Matching a target transverse speed of sound within crystals that contain bismuth

This entry records a search among 14 crystals that contain bismuth for a transverse speed of sound of 2.1 km/s, within 0.1 km/s. I run PET-MAD-S 1.6 in UPET for one candidate at a time.

Earlier calculations give the following mean nearest-neighbour distance for the candidates:

| candidate | mean nearest-neighbour distance (Å) |
|---|---|
| Zn6Bi3As (R-3m) | 2.6191 |
| HgSnBi2 (R3m) | 2.8950 |
| AlInBiAs (P3m1) | 2.5815 |
| AuSn2Bi (P-3m1) | 2.9417 |
| Al2InBi3 (P3m1) | 2.7811 |
| TiCrBi2O8 (I-4) | 1.8534 |
| ZnSiBi2 (P3m1) | 2.6883 |
| AuPdSn6Bi2 (P2) | 2.8483 |
| SrBi3 (Cu3Au type) | 3.5691 |
| AlAg6Bi (Pmm2) | 2.8686 |
| BaBi2 (P6/mmm) | 3.3946 |
| BiVO4 (Cmmm) | 1.9425 |
| ScAg3Bi2Se6 (P-3m1) | 2.8589 |
| InAg6Bi (Pmm2) | 2.9428 |

The choice is guided by earlier results for crystals that contain bismuth, where a larger mean nearest-neighbour distance has mostly come with a lower transverse speed of sound.

Starting with BaBi2, I obtain a transverse speed of sound of 1.1 km/s. Too low, so I move to a smaller mean nearest-neighbour distance and pick ZnSiBi2 (2.6883 Å). The result is 1.7 km/s. That is too low, so I take a crystal with a smaller mean nearest-neighbour distance: AlInBiAs, with 2.5815 Å. It gives 2.0 km/s. That matches the target of 2.1 km/s, so the search ends here after three runs.